## Screening crystals that contain hafnium for a target transverse speed of sound

The question is which of 10 crystals that contain hafnium reaches a transverse speed of sound of 3.235 km/s, within 0.050 km/s. We answer it by calculating one candidate after the other with PET-OMAD-S in UPET.

Below is the mean nearest-neighbour distance of each candidate, taken from earlier calculations.

```
candidate   structure  mean nearest-neighbour distance (Å)
ZrHfTi2Si4       Pmmm                                 2.68
Hf3Ge           Pm-3n                                 2.77
ZrHfNi2Sn2      P-4m2                                 2.62
Hf2TiNb2N5       I4mm                                 2.16
Zr2Hf3N5         R-3m                                 2.24
ZrHf2Ti2N5       C2/m                                 2.17
HfSi2            Cmcm                                 2.55
HfTiNi2Sn2      P-4m2                                 2.57
Zr2HfN3         P-3m1                                 2.25
HfRu        CsCl type                                 2.78
```

Earlier results for crystals that contain hafnium show that those with a larger mean nearest-neighbour distance mostly have a lower transverse speed of sound. We use this to guide the choice.

1. We begin with ZrHf2Ti2N5, for which the calculation gives 3.929 km/s.
2. This is too high, so we turn to a crystal with a larger mean nearest-neighbour distance: HfSi2, whose mean nearest-neighbour distance is 2.55 Å. It gives 3.329 km/s.
3. A linear estimate from the last two results points to a mean nearest-neighbour distance of about 2.61 Å. Of those left, ZrHfNi2Sn2 is nearest at 2.62 Å. It gives 2.744 km/s.
4. A straight line through the last two results puts the target at a mean nearest-neighbour distance of about 2.56 Å. Among the crystals left, HfTiNi2Sn2 comes nearest, with 2.57 Å, and it gives 2.757 km/s.

The search stops here without finding the crystal. The rule we followed, together with what we have computed, points to a mean nearest-neighbour distance between 2.55 Å and 2.57 Å, but no candidate left to try has a value there. Of the crystals examined, HfSi2 came nearest, with 3.329 km/s.